### Finding the pressure that gives CaC2 (I4/mmm) the wanted band gap

At which pressure does the band gap of CaC2 (I4/mmm) reach 1.662 eV, within 0.040 eV? I ran SCAN calculations in GPAW to find out. Calculations were possible at 0, 5, 10 and 15 GPa, and at no other settings.

At 10 GPa the result is 1.105 eV. That's too low, and one run doesn't show which way to go, so the next is at 0 GPa. It gives 1.650 eV. That is within the tolerance, so the search stops here.